In this example, the pressure is sought at which the volume per atom of MgZn5Sb4 (P-42m) reaches 25.6 Å³, within 0.1 Å³. The question is answered by calculations with SevenNet-0 in SevenNet. For this question, the settings at which runs can be carried out are 0, 1.5, 3 and 4.5 GPa, and no others.

The first run is made at 0 GPa, and a value of 26.5 Å³ is obtained. So far the result is too high. It is known that pressure lowers the volume per atom. Accordingly, 3 GPa is tried next, and 25.0 Å³ is obtained. If a straight line is drawn through the last two results, the target is reached at about 1.8 GPa. The run is made at the nearest available setting, 1.5 GPa, and gives 25.7 Å³. The required accuracy has been reached, and the search is finished with three runs.